Calculations with MACE-MPA-0 in MACE are made, one candidate after another, to find which of 8 crystals of space group C222 that contain palladium reaches a formation energy of -0.1663 eV/atom within 0.0040 eV/atom. For each of the candidates, the volume per atom is already known from previous calculations and is shown below.

| candidate | volume per atom (Å³) |
|---|---|
| NiPdSn8 | 24.0 |
| In4AuPdSb4 | 25.9 |
| AuPdSn4Sb4 | 26.2 |
| Hf2CoPd3Si4 | 15.0 |
| AuPdBi4Sb4 | 28.2 |
| CuPdSn8 | 24.6 |
| AgPdSn8 | 25.5 |
| AuPdBi8 | 29.6 |

For crystals of space group C222 that contain palladium, previous results indicate that the formation energy is mostly higher where the volume per atom is larger. The choice of the next candidate is based on this trend. Starting with AuPdSn4Sb4, one obtains a formation energy of -0.0904 eV/atom. This is too high, so a crystal with a smaller volume per atom is taken next: CuPdSn8, whose volume per atom is 24.6 Å³. It gives -0.1092 eV/atom. Being too high, this result points to a crystal with a smaller volume per atom. The choice falls on NiPdSn8 (24.0 Å³), which yields -0.1754 eV/atom. The search is concluded with a negative result. According to the results so far and the rule applied, the volume per atom of the sought crystal ought to lie in the interval from 24.0 Å³ to 24.6 Å³. Every untried candidate lies outside it. The closest value recorded is -0.1754 eV/atom, for NiPdSn8.